# Which of the crystals of the WC type has the wanted density

We look among 10 crystals of the WC type for one with a density of 14.1 g/cm³, within 0.3 g/cm³. Each candidate is calculated separately with PBE in VASP. The table lists the mean atomic mass of the candidates, which is known in advance.

| candidate | mean atomic mass (u) |
|---|---|
| OsH | 95.62 |
| WTe | 155.72 |
| InP | 72.90 |
| NbP | 61.94 |
| TaH | 90.98 |
| BeSb | 65.39 |
| NbSb | 107.33 |
| NbAs | 83.91 |
| NaCu | 43.27 |
| CoSi | 43.51 |

Earlier results for crystals of the WC type show that those with a higher mean atomic mass mostly have a higher density. We use this to decide which candidate to try next.

Starting with NaCu, we find a density of 4.0 g/cm³.

As the value falls short of the target, the next candidate is chosen with a higher mean atomic mass. This is OsH (95.62 u), which yields 17.7 g/cm³.

Drawing a straight line through the last two results, we expect the target at a mean atomic mass of roughly 81.86 u. We take NbAs (83.91 u) and obtain 7.8 g/cm³.

A linear estimate from the last two points suggests a mean atomic mass near 91.36 u. The closest remaining candidate is TaH, at 90.98 u, which gives 14.1 g/cm³.

That makes it the crystal we set out to find.